The task is to find, among 10 crystals that contain hafnium, one whose mean nearest-neighbour distance is 2.72 Å to within 0.03 Å. Each candidate is calculated separately with PBE in CP2K. We already know the mean atomic mass of each candidate. The values are these:

| candidate | structure | mean atomic mass (u) |
|---|---|---|
| HfRh3Ir3As4 | Amm2 | 123.96 |
| Ca2HfSnO6 | P4mm | 47.34 |
| HfTi2VSi4 | Pmmm | 54.69 |
| Zr2HfTiO8 | I-42m | 44.73 |
| ZrHfO4 | I4_1md | 55.62 |
| Hf3Si4Ge7 | Cm | 82.59 |
| Hf4Ge3Sn | R3m | 131.32 |
| HfTaO4 | R-3m | 70.57 |
| HfNbGa6 | C2/m | 86.22 |
| ZrHfN2 | P-6m2 | 74.43 |

For crystals that contain hafnium, earlier results show that mean atomic mass and mean nearest-neighbour distance mostly rise together: a higher mean atomic mass usually means a larger mean nearest-neighbour distance. The choice follows from this. For the first candidate, HfTi2VSi4, the calculation gives 2.58 Å. This is too low, so the next candidate should have a higher mean atomic mass: HfTaO4, with 70.57 u. It gives 2.17 Å. With HfTaO4, the value moved away from the target instead of towards it. This shows that the mean atomic mass does not settle the matter alone, and the search continues. To bring the value up, we pick a crystal whose mean atomic mass is higher: HfRh3Ir3As4, at 123.96 u. The result is 2.48 Å. Since the value is too low, we choose Hf4Ge3Sn, whose mean atomic mass is higher, at 131.32 u. Its result is 2.74 Å. This crystal meets the target of 2.72 Å within the tolerance, so it is the one we wanted.